## The isotopically pure lattice thermal conductivity at 300 K we want: a search through crystals of space group P3m1 that contain selenium

Which of 9 crystals of space group P3m1 that contain selenium has an isotopically pure lattice thermal conductivity at 300 K of 3.6 W/(m K), to within 0.4 W/(m K)? I answer it with PBEsol in the unnamed code, one candidate after another. Earlier calculations give the transverse speed of sound for each candidate, listed below.

| candidate | transverse speed of sound (km/s) |
|---|---|
| Hg6SeS5 | 1.4 |
| Mg3Zn3Se2S4 | 2.5 |
| ZnCd5Te4Se2 | 1.6 |
| Zn6Te3Se2S | 2.2 |
| MgZn5Se2S4 | 2.6 |
| Cd6Te3Se2S | 1.6 |
| InCuSe2 | 1.8 |
| Zn2Cd2Te3Se | 1.7 |
| Hg6Te3Se2S | 1.3 |

Among crystals of space group P3m1 that contain selenium, a higher transverse speed of sound mostly goes with a higher isotopically pure lattice thermal conductivity at 300 K, according to earlier results. That guides which candidate I try.

My first calculation is for Hg6Te3Se2S and gives 0.5 W/(m K).

The result falls short, so a crystal with a higher transverse speed of sound comes next. For ZnCd5Te4Se2 (1.6 km/s) I get 3.7 W/(m K).

It falls within the tolerance, so this crystal is the one, found after two runs.